### Finding the pressure that gives Hf3TiO8 (P2/m) a target lattice parameter b

We want the lattice parameter b of Hf3TiO8 (P2/m) to come to 3.156 Å, give or take 0.001 Å, and we look for the pressure that does this. Each run is a PBE calculation in CP2K 2026.2. We can only run the calculation at the following settings: 0, 1.5, 3 and 6 GPa.

We begin with 0 GPa, which gives 3.173 Å.

So far the result is too high. We know that pressure usually shortens the lattice parameters, and this tells us which side to move to. The next setting is 1.5 GPa, and it gives 3.169 Å.

A linear estimate from the last two runs puts the target near 6.4 GPa. We run at 6 GPa, the closest available setting, and get 3.156 Å.

With this, we are within the tolerance of the target, and no further runs are needed.

For reference, all of these runs are collected here in the order they were carried out.

| pressure (GPa) | b (Å) |
|---|---|
| 0 | 3.173 |
| 1.5 | 3.169 |
| 6 | 3.156 |